# Among films with (001) faces, one crystal with the wanted net spin moment per atom

The aim is to find, among 10 films with (001) faces, one with a net spin moment per atom of 0.695 μB within 0.090 μB. Candidates are calculated one at a time with AM05 in SIESTA. Structural relaxation had been carried out earlier with PBEsol, not with the method of these calculations. The table below lists the density of states near the Fermi level for each candidate, taken from earlier calculations.

```json
[
  {"candidate": "MnSi(001)", "crystal structure": "P2_13", "film": "8.9 Å", "DOS within 0.2 eV of the Fermi level (states/eV per atom)": 0.601},
  {"candidate": "TiCr2S4(001)", "crystal structure": "C2/m", "film": "5.3 Å", "DOS within 0.2 eV of the Fermi level (states/eV per atom)": 0.799},
  {"candidate": "AlIn2Fe4(001)", "crystal structure": "–", "film": "10 Å, In at the surface", "DOS within 0.2 eV of the Fermi level (states/eV per atom)": 0.753},
  {"candidate": "FeCo3(001)", "crystal structure": "C2/c", "film": "8.1 Å", "DOS within 0.2 eV of the Fermi level (states/eV per atom)": 1.109},
  {"candidate": "Al3Fe4(001)", "crystal structure": "–", "film": "10 Å, Al at the surface", "DOS within 0.2 eV of the Fermi level (states/eV per atom)": 0.760},
  {"candidate": "Fe(001)", "crystal structure": "bcc", "film": "8.4 Å", "DOS within 0.2 eV of the Fermi level (states/eV per atom)": 1.311},
  {"candidate": "FeCo(001)", "crystal structure": "–", "film": "8 Å, Fe at the surface", "DOS within 0.2 eV of the Fermi level (states/eV per atom)": 1.407},
  {"candidate": "CoRu(001)", "crystal structure": "–", "film": "8 Å, Ru at the surface", "DOS within 0.2 eV of the Fermi level (states/eV per atom)": 1.729},
  {"candidate": "GaMo4S8(001)", "crystal structure": "F-43m", "film": "9.7 Å", "DOS within 0.2 eV of the Fermi level (states/eV per atom)": 0.457},
  {"candidate": "TiWMoSi6(001)", "crystal structure": "–", "film": "10 Å, Ti at the surface", "DOS within 0.2 eV of the Fermi level (states/eV per atom)": 0.575}
]
```

Among films with (001) faces, a higher density of states near the Fermi level has in earlier results mostly gone with a larger net spin moment per atom. The search makes use of this.

For the first candidate, FeCo(001), the net spin moment per atom is found to be 2.179 μB. As the value is above the target, AlIn2Fe4(001) is tried next, having a lower density of states near the Fermi level (0.753 states/eV per atom). It yields 1.206 μB. Since the result is too high, GaMo4S8(001) is chosen next for its lower density of states near the Fermi level of 0.457 states/eV per atom. The result is 0.000 μB. A linear estimate places the target at a density of states near the Fermi level of about 0.628 states/eV per atom. Among the remaining candidates, MnSi(001) is nearest with 0.601 states/eV per atom, and its result is 0.751 μB. The crystal therefore meets the requirement, and the search stops after four runs.